Searching crystals of space group I-42d for a wanted band gap

To find which of 13 crystals of space group I-42d has a band gap of 0.700 eV within 0.100 eV, we run r2SCAN calculations in VASP 6.6.1, one candidate at a time. We used crystal structures relaxed earlier with PBEsol.

Each candidate's mean atomic mass is known in advance, as the following table shows.

```
candidate  mean atomic mass (u)
ZnCN2                      26.4
NaSbN2                     43.2
ZnSnAs2                    83.5
MgCdSe2                    73.7
CdSnP2                     73.3
HfSi2N4                    41.5
AgGaS2                     60.4
SnTe2                     124.6
MgSiAs2                    50.6
GeSnSb2                   108.7
Si2GeN4                    26.4
GaAgTe2                   108.2
CuBO2                      26.6
```

Earlier work on crystals of space group I-42d suggests a helpful rule for them: where the mean atomic mass is higher, the band gap is mostly smaller. This guides the choice.

The first candidate is Si2GeN4, with a band gap of 3.769 eV.

The last result is too high, which points to a crystal with a higher mean atomic mass. For GaAgTe2, with 108.2 u, we get 0.741 eV.

That settles it: this is the crystal the search set out to find.